## Crystals of space group I-4 screened for a target minimum direct gap

Here the question is which of 9 crystals of space group I-4 reaches a minimum direct gap of 8.1 eV within 0.2 eV, answered by calculating one candidate at a time with rSCAN in GPAW. All crystal structures were relaxed beforehand with r2SCAN.

Below, the candidates are listed together with their mean atomic mass, which is known beforehand.

```
candidate,mean atomic mass (u)
Cu2ZnSnS4,54.9
BeSO4,17.5
BeSeO4,25.3
BeTeO4,33.4
ZnCuAgSnS4,60.5
ZnCuAgGeS4,54.7
TiZnCuAgS4,51.6
ZnCuAgSiS4,49.1
Ga2CdSe4,81.1
```

Among crystals of space group I-4, a higher mean atomic mass has mostly gone with a smaller minimum direct gap in earlier results, and the choice of candidates follows this trend.

1. For BeTeO4, the first candidate, the result is 3.8 eV.
2. Since the value falls short, a candidate with a lower mean atomic mass comes next. That is BeSO4 (17.5 u), which gives 8.1 eV.

Hence this crystal is the one being looked for, and no further candidates need to be examined.